# Search for the strain along [100] under uniaxial stress that yields a target volume per atom in TiVSi2Ge2 (F222)

The strain along [100] under uniaxial stress at which the volume per atom of TiVSi2Ge2 (F222) reaches 14.525 Å³, within 0.020 Å³, is determined from PBE calculations performed with the unnamed plane-wave code. The accessible settings were limited to -1.6, -0.8, 0, +0.8 and +1.6 %, and no intermediate values were considered.

An initial run at -0.8 % yields 14.358 Å³. The value obtained so far was too low. Since stretching a crystal usually gives it more volume, the search was moved to 0 %, where 14.436 Å³ was obtained. The target is estimated at roughly +0.91 % by a straight line through the last two points. The calculation is performed at the nearest available setting, +0.8 %, giving 14.515 Å³. The result falls within the tolerance, and the search was terminated at this point.

The runs are summarized below in chronological order.

<table>
<tr><th>strain (%)</th><th>volume per atom (Å³)</th></tr>
<tr><td>-0.8</td><td>14.358</td></tr>
<tr><td>0</td><td>14.436</td></tr>
<tr><td>0.8</td><td>14.515</td></tr>
</table>